The band gap of CeAl2PbO6 (R32) depends on the biaxial strain in the (0001) plane, and the task is to find the setting at which it equals 0.30 eV within 0.01 eV. All calculations use PBE in VASP. Only the settings -3.6, -2.4, -1.2 and 0 % are available for the runs.

The first calculation, at −2.4 %, gives 0.35 eV.

With the value above the target and only one run available, it is not clear in which direction to proceed, so the setting is tried at −3.6 % as well. This gives 0.30 eV.

The value now agrees with the target of 0.30 eV within the tolerance, and the search is complete after two runs.